**Determination of the thickness of a film with (0001) faces required for a target mean nearest-neighbour distance in Sc (hcp)**

The thickness of a film with (0001) faces at which the mean nearest-neighbour distance of Sc (hcp) reaches 3.0630 Å, within 0.0060 Å, was determined from LDA calculations performed with CP2K 2026.2. The search is limited to the values 5.1, 10.2, 15.3 and 20.3 Å, at which calculations can be performed.

The first calculation, performed at 15.3 Å, yielded 3.0867 Å.

The value was too high. To establish the direction of the change, a further run was carried out at 5.1 Å, which gave 2.9684 Å.

Since the target is bracketed by the runs at 5.1 Å and 15.3 Å, a run at 10.2 Å, between the two, was performed, yielding 3.0664 Å.

With this value, the target is reproduced within the tolerance, and the search was terminated.